At which strain along [001] under uniaxial stress does the volume per atom of Si2GeSnO8 (P1) reach 17.564 Å³, within 0.010 Å³? This section answers the question with PBE calculations in VASP 6.6.1. Calculations are available only at -0.8, 0, +0.8 and +1.6 %.

The search starts at 0 %, where the result is 17.657 Å³. It is known that stretching a crystal usually gives it more volume. Given a result that is too high, the search continued with -0.8 %, which gave 17.570 Å³. With this result inside the tolerance, the search is complete.